For Sr2HgSn (I4/mmm), we searched for the share of Sr replaced by Ca yielding a lattice parameter c of 8.15 Å within 0.02 Å, with each run calculated at the BLYP level in SIESTA 5.4.2. Runs can be carried out only at 0, 25, 50, 75 and 100 %, with no intermediate settings.

At 75 %, the initial run returns 7.87 Å. With the value below the target and only one point available, we added a run at 25 %, which yields 8.09 Å.

According to a linear estimate from the last two runs, the target is reached at about 11 %. At 0 %, the closest available setting, we find 8.20 Å. The search ends without a setting inside the tolerance. The neighbouring settings 0 % and 25 % give results on either side of 8.15 Å, and of these, 0 % is the closer, with 8.20 Å. Linear interpolation between the two gives about 11 % for the target.